There are 10 crystals that contain aluminium to choose from. We look for one with a minimum direct gap of 1.298 eV, within 0.200 eV. The minimum direct gap is calculated with vdW-DF in SIESTA, one candidate at a time.

Earlier calculations give the volume per atom of every candidate. These values are listed below.

<table>
<tr><th>candidate</th><th>volume per atom (Å³)</th></tr>
<tr><td>YSc3AlN5 (Cm)</td><td>12.0</td></tr>
<tr><td>LaAlO3 (cubic perovskite)</td><td>11.4</td></tr>
<tr><td>ScAlGa2N4 (R3m)</td><td>10.3</td></tr>
<tr><td>AlGaIn2P4 (Fmm2)</td><td>24.8</td></tr>
<tr><td>AlBN2 (P3m1)</td><td>8.5</td></tr>
<tr><td>AlB5N6 (Amm2)</td><td>10.5</td></tr>
<tr><td>AlB3N4 (P-43m)</td><td>7.2</td></tr>
<tr><td>AlGaIn2N4 (Fmm2)</td><td>14.1</td></tr>
<tr><td>Al2O3 (C2/m)</td><td>9.9</td></tr>
<tr><td>Al4C3 (R-3m)</td><td>12.0</td></tr>
</table>

Among crystals that contain aluminium, a larger volume per atom mostly goes with a smaller minimum direct gap. This is known from earlier results. It guides the choice of candidates.

1. The first calculation is for LaAlO3. It gives 3.786 eV.
2. The result is above the target. The next candidate should have a larger volume per atom. We take AlGaIn2N4, whose volume per atom is 14.1 Å³. It gives 0.737 eV.
3. We are below the target. Next is YSc3AlN5, with a smaller volume per atom of 12.0 Å³. Its result is 1.403 eV.

This is the crystal we were looking for. The search stops here.